Sought is the one among 8 crystals that contain germanium whose band gap equals 3.315 eV within 0.100 eV. Each candidate is calculated in turn with PBEsol using GPAW 26.7.0. Listed below is the mean nearest-neighbour distance for each candidate, as found in earlier calculations.

| candidate | mean nearest-neighbour distance (Å) |
|---|---|
| CsRbGe2Cl6 (Pm) | 2.542 |
| Zn4SiGeSn2N8 (P1) | 1.898 |
| GeO2 (P2_13) | 1.754 |
| Ti2Ga2GeSn (P4mm) | 2.652 |
| HfTiGe2O8 (I-4) | 1.839 |
| GePbAs2 (Fdd2) | 2.574 |
| SiGe2Pb (P-4m2) | 2.511 |
| MgGeN2 (P-6m2) | 2.024 |

Earlier results for crystals that contain germanium show that those with a larger mean nearest-neighbour distance mostly have a smaller band gap. This guides the choice of candidates. A first calculation, for Zn4SiGeSn2N8, yields a band gap of 1.217 eV. For GeO2, chosen for its smaller mean nearest-neighbour distance of 1.754 Å after a result that was too low, the calculation gives 3.286 eV. This is the crystal that was looked for, and the search ends here.